An ionisation energy of 5.020 eV, within 0.080 eV, is sought among 13 films that contain antimony. Candidates are calculated one after another with PBE+D3 in CP2K. The calculations used structures relaxed beforehand with PBE.

The following table shows the band gap for each candidate, taken from earlier calculations.

| candidate | crystal structure | film | band gap (eV) |
|---|---|---|---|
| GaInSbP(11-20) | R3m | 4.3 Å | 1.567 |
| Ga5SbAs2P2(11-20) | R3m | 4.1 Å | 1.557 |
| Ga2SbP(11-20) | P3m1 | 4.1 Å | 1.552 |
| KSb(010) | P2_1/c | 7.1 Å | 0.215 |
| Na2BiSbO4(100) | C2 | 8.8 Å | 1.788 |
| CuSbS2(010) | Pnma | 9.6 Å | 0.717 |
| Bi3SbTe5Se(010) | Cm | 8.6 Å | 0.836 |
| Na3Li3Sb2(11-20) | P3m1 | 10.1 Å | 0.699 |
| Al5Ga5In5Sb6As9(010) | – | 10 Å, Sb at the surface | 0.276 |
| GaIn2Sb3(100) | I-4m2 | 4.6 Å | 0.761 |
| Sb4Te3Se3(110) | C2/m | 14.0 Å | 0.610 |
| Al3Ga3Sb3As2P(10-10) | P31m | 12.5 Å | 0.645 |
| Al2Ga2InSb5(100) | Imm2 | 4.5 Å | 1.180 |

The search was guided by earlier results for films that contain antimony. In these, the ionisation energy is mostly higher where the band gap is larger.

First, GaIn2Sb3(100) is tried. It gives an ionisation energy of 4.715 eV.

The result is below the target. So the next candidate has a larger band gap: Bi3SbTe5Se(010), at 0.836 eV. It gives 4.973 eV.

This crystal is therefore the one sought.